This section determines, by calculation with PBEsol in Quantum ESPRESSO 7.5, the pressure that gives ScTiN2 (P4/mmm) a lattice parameter a of 3.04 Å to within 0.01 Å. At settings other than 0, 5, 10 and 15 GPa, no runs could be done.

At 0 GPa, the first calculation yields 3.06 Å. The current result is too high, and pressure usually shortens the lattice parameters. This fixes the side on which the next setting is chosen. At 10 GPa the calculation gives 3.02 Å. Drawing a straight line through the two most recent results gives an estimate of about 5.0 GPa. At the nearest available setting, 5 GPa, the value is 3.04 Å. With this value the tolerance is met, and the search is complete.